Using PET-OMAD-S in UPET, we search for the share of Br replaced by I that gives CuBr (zinc blende) a mean nearest-neighbour distance of 2.574 Å, within 0.008 Å. At settings other than 0, 25, 50, 75 and 100 %, no runs could be done.

The first run, at 75 %, gives 2.501 Å. This is too low, and one run does not show which way to go, so a second run is made at 100 %. It gives 2.579 Å. This meets the target within the tolerance, which ended the search.